## Search among crystals of three elements for a given transverse speed of sound

Among 9 crystals of three elements, one with a transverse speed of sound of 1.96 km/s, within 0.07 km/s, was sought by calculating candidates in sequence with UPET and PET-OMat-S. I list below the volume per atom of the candidates, as known from earlier calculations.

```
candidate	structure	volume per atom (Å³)
KCuH3	cubic perovskite	10.328
NiPtIr2	Pmmm	13.944
In3Sb2P	Imm2	32.854
LaPr3Mg8	P-4m2	27.685
Si4GeSn	P3m1	23.261
HfW5N6	C2/m	11.109
KMnAs	P4/nmm	23.957
Zr4SiGe3	Pmm2	21.375
InAuSb2	R3m	32.947
```

Earlier results for crystals of three elements show that those with a larger volume per atom mostly have a lower transverse speed of sound, and I used this to guide the choice.

1. A first calculation for InAuSb2 gave 0.98 km/s.
2. The value was too low. Si4GeSn has a smaller volume per atom (23.261 Å³) and gave 3.55 km/s.
3. A straight line through the last two results put the target at a volume per atom of about 29.254 Å³. Of the remaining candidates, LaPr3Mg8 came nearest (27.685 Å³) and gave 1.96 km/s.

That places the crystal within the tolerance, and the search among the candidates ended there.